Calculations with rev-vdW-DF2 in VASP determine which share of Ge replaced by Sn brings the density of GeSeS (Pc) to 4.024 g/cm³, within 0.020 g/cm³. The available settings are restricted to 0, 25, 50, 75 and 100 %.

A first calculation at 50 % gives 4.155 g/cm³. Too high. A second run at 0 % is needed to see which way the value moves. It gives 3.918 g/cm³. The last two runs define a straight line that meets the target at about 22 %. At 25 %, the nearest setting available, the result is 4.010 g/cm³. With this result inside the tolerance of the target, the search is complete.